We seek the biaxial strain in the (001) plane that brings the density of ZnCd2Hg3Te3S3 (Cm) to 6.74 g/cm³. The tolerance is 0.01 g/cm³. Calculations use PBEsol in the unnamed code. Calculations are available only at -1, -0.5, 0, +0.5 and +1 %.

At 0 %, the result is 6.66 g/cm³. The current result is too low. It is known that stretching a crystal usually lowers its density. The search therefore moves to -0.5 %, which gives 6.70 g/cm³. The last two runs suggest, by a straight line, about -1.00 %. The closest setting we can use is -1 %. It yields 6.74 g/cm³. This value is close enough to 6.74 g/cm³. The search is complete after three runs.